For AlP (wurtzite), we look for the biaxial strain in the (0001) plane that brings the volume per atom to 20.8 Å³, within 0.1 Å³. Each setting is calculated with PBE, using SIESTA 5.4.2. The calculations are limited to -1, 0, +1 and +2 %, and no other settings are possible.

Starting at 0 %, the value comes out as 21.2 Å³. Current value: too high. Because stretching a crystal usually gives it more volume, the search moves toward -1 %. Result: 20.8 Å³. That is close enough to the target 20.8 Å³, and the search ends after two runs.